We want to find the biaxial strain in the (010) plane at which HfSnO4 (P2/c) has a minimum direct gap of 3.199 eV, to within 0.008 eV, using PBE in Quantum ESPRESSO. The calculations can only be carried out at -3.6, -2.4, -1.2 and 0 %, so the answer has to come from among these settings.

The search begins at -2.4 %, where the value is 3.324 eV. The value is too high, and one run cannot show which direction helps, so we add a run at -3.6 %, giving 3.358 eV. That was the wrong direction. Going back to the other side, at -1.2 %, gives 3.271 eV. Drawing a straight line through the last two results puts the target near +0.8 %, so we run at 0 %, the closest setting available, and get 3.202 eV. This lies within the tolerance of the target, so the search ends here, after four runs.